## Search among crystals that contain strontium by effective hole mass

This section searches 10 crystals that contain strontium for one with an effective hole mass of 1.240 mₑ, within 0.040 mₑ, calculating one candidate at a time with PBE in CP2K.

For each candidate, earlier calculations provide the band gap:

```
candidate,structure,band gap (eV)
SrI2,fluorite,3.1
SrPb3Se2S2,R-3m,0.8
Sr4Sb2O,I4/mmm,1.0
Sr3CdPtO6,R-3c,1.9
Sr2YSbO6,Fm-3m,3.3
Sr7CaHf8O24,Pm-3m,3.7
Sr2TiPbO6,Fm-3m,1.7
SrCaO2,P-6m2,3.1
SrZrAl2O6,P4/mmm,1.7
SrLi3AlTe4,P-43m,1.2
```

In earlier results for crystals that contain strontium, those with a larger band gap were mostly the ones with a larger effective hole mass. This is used to pick the next candidate.

For SrLi3AlTe4, the first candidate, the result is 0.704 mₑ. For Sr3CdPtO6, chosen for its larger band gap of 1.9 eV after a result that was too low, the calculation gives 1.755 mₑ. Too high. Moving to a smaller band gap, the next choice is Sr2TiPbO6 (1.7 eV), which yields 1.224 mₑ. The target of 1.240 mₑ is met within the tolerance by this crystal, and no further candidates are needed.